This section determines the biaxial strain in the (11-20) plane that brings the mean nearest-neighbour distance of HfTiPb2O6 (R3m) to 2.0687 Å within 0.0005 Å. The calculations use PET-OMat-S in UPET 0.3.1. The setting must come from the list 0, +0.5, +1 and +1.5 %, as these are the only values at which a run is possible.

At 0 %, the starting point, the calculation yields 2.0732 Å.

An extreme setting starts the search, and its result exceeds the target. This leaves candidates on one side only. Among them, +0.5 % comes next and gives 2.0688 Å.

Here the result reaches the target of 2.0687 Å within the tolerance, and the search ends.